The question for AlB3N4 (P-43m) is which strain along [111] under uniaxial stress gives a volume per atom of 7.28 Å³ within 0.01 Å³. Runs with SevenNet-0 in SevenNet 0.13.0 settle it. The setting can take the values 0, +1.5, +3 and +4.5 %, and runs at intermediate settings are not possible.

At 0 %, the first result is 7.07 Å³. The value so far is too low. Since stretching a crystal usually gives it more volume, the next run moves to +1.5 %. It gives 7.14 Å³. The straight line through the last two results meets the target at roughly +4.5 %. Running at the nearest setting, +4.5 %, gives 7.28 Å³. That meets the target of 7.28 Å³ within the tolerance. The search ends after three runs.